Our target is a volume per atom of 18.255 Å³ for Ni3Sn4 (C2/m), with a tolerance of 0.004 Å³. The setting we vary is the strain along [001] under uniaxial stress, and each run uses MACE-MPA-0 in MACE. The workflow can run calculations only at -1.5, -1, -0.5 and 0 %.

The first run, at −0.5 %, gives 18.280 Å³. The next run uses −1 %. It was chosen because the value so far is too high and because stretching a crystal usually gives it more volume. The result is 18.253 Å³. The result is within the tolerance, which ends the search. Exactly 18.255 Å³ would correspond to about −0.963 %, interpolated between the runs.